This search looked for the strain along [001] under uniaxial stress at which TiGa5Co (P4/mmm) had a mean nearest-neighbour distance of 2.5322 Å, within 0.0006 Å. All runs used PBE in VASP. Runs could be carried out only at -2, -1, 0, +1 and +2 %.

At -1 %, the first calculation gave 2.5351 Å. The next setting followed from physics: stretching a crystal usually moves its atoms apart. As the value was too high, we ran -2 %, which gave 2.5326 Å. With this result inside the tolerance, the search was complete after two runs.